Searching crystals that contain arsenic for a target elastic constant C13

Which of 8 crystals that contain arsenic had an elastic constant C13 of 38.2 GPa, within 0.5 GPa? To find out, we calculated the elastic constant C13 of one candidate at a time, using PBEsol+D3 in SIESTA.

The following table shows the formation energy for each candidate, taken from earlier calculations.

\begin{tabular}{lr}
\hline
candidate & formation energy (eV/atom) \\
\hline
Ca2AsBr (R-3m) & -1.8302 \\
Sr2Au2AsP (P-6m2) & -0.9598 \\
Al3SbAsP (P3m1) & -0.3176 \\
CuAsN2 (I-42d) & 0.2809 \\
As2Te2Se (R-3m) & -0.0796 \\
Al2SbAs (P3m1) & -0.2354 \\
AlTlAsP (R3m) & -0.1151 \\
Ca2AsCl (R-3m) & -1.8881 \\
\hline
\end{tabular}

From earlier results we knew that, for crystals that contain arsenic, the elastic constant C13 mostly rose with the formation energy. So when we needed a higher elastic constant C13, we looked at candidates with a higher formation energy.

We started with Al2SbAs. Its elastic constant C13 was 32.6 GPa. Since the value was too low, the next candidate needed a higher formation energy. We took AlTlAsP (−0.1151 eV/atom), which gave 36.1 GPa. This was too low, so next we chose a crystal with a higher formation energy: As2Te2Se, whose formation energy is −0.0796 eV/atom. It gave 38.0 GPa. The value lay within the tolerance, so this crystal was the one, and the search was complete after three runs.